### Finding the pressure that gives LaFe2BiO6 (R32) a set density

At which pressure does LaFe2BiO6 (R32) reach a density of 8.50 g/cm³, within 0.02 g/cm³? PBEsol calculations in VASP answer this. Only the settings 0, 2.5, 5 and 7.5 GPa are available for runs.

At 0 GPa: 8.24 g/cm³.
Pressure raises the density. With the value too low, the search moves to 5 GPa, which gives 8.49 g/cm³.
The target of 8.50 g/cm³ is met within the tolerance, and the search stops here.